Target density of states near the Fermi level in crystals that contain hafnium: candidate search

The question is which of 8 crystals that contain hafnium reaches a density of states near the Fermi level of 0.38 states/eV per atom within 0.04 states/eV per atom. Calculations with PBE in VASP address one candidate at a time. For each candidate the mean atomic mass is known in advance:

```
candidate          mean atomic mass (u)
HfV3Si3Ge (Pm)                    61.03
HfTi2TaN4 (I-4m2)                 63.90
HfTi3 (Pmmm)                      80.52
ZrHf2Nb2N5 (Imm2)                 70.41
Hf3Mn (P4/mmm)                   147.60
HfGeSnC (Pmm2)                    95.46
Sr2HfFeO6 (Fm-3m)                 50.56
HfSnPbC (P3m1)                   129.10
```

Guide for the choice: in earlier results on crystals that contain hafnium, those with a higher mean atomic mass mostly had a higher density of states near the Fermi level. Starting with HfTi3, the calculation gives 1.68 states/eV per atom. A candidate with a lower mean atomic mass should bring the value down. The next one is Sr2HfFeO6, whose mean atomic mass is 50.56 u, and it gives 0.38 states/eV per atom. This crystal matches the target of 0.38 states/eV per atom. The search ends after two runs.